The question is which of 11 crystals of space group Imm2 reaches a formation energy of −1.39 eV/atom, with a tolerance of 0.05 eV/atom. Candidates are calculated individually with PBEsol in Quantum ESPRESSO.

For each candidate, the mean atomic mass is available in advance:

```
candidate	mean atomic mass (u)
Ti3MoCN	44
CsRbSiI5Br	107
Sc2GeTe3Se	89
Ba2Si3Ge	72
HfSi2Ge2C	65
Ga3SbAsP	73
HfVN2	64
LaScAl2O6	33
GaIn2Sb2As	103
Ti2NbCN2	38
PdPtW	162
```

In earlier results for crystals of space group Imm2, the mean atomic mass and the formation energy mostly rise together: a higher mean atomic mass comes with a higher formation energy. This is used to select candidates.

Ga3SbAsP is calculated first and gives −0.23 eV/atom. Since the value is above the target, a crystal with a lower mean atomic mass is chosen next. This is LaScAl2O6 (33 u), which gives −3.32 eV/atom. On a linear estimate, the target corresponds to a mean atomic mass of about 58 u. Among the candidates not yet tried, HfVN2 is closest with 64 u. Its result is −1.37 eV/atom. With this result the target of −1.39 eV/atom is met, and the search stops after three runs.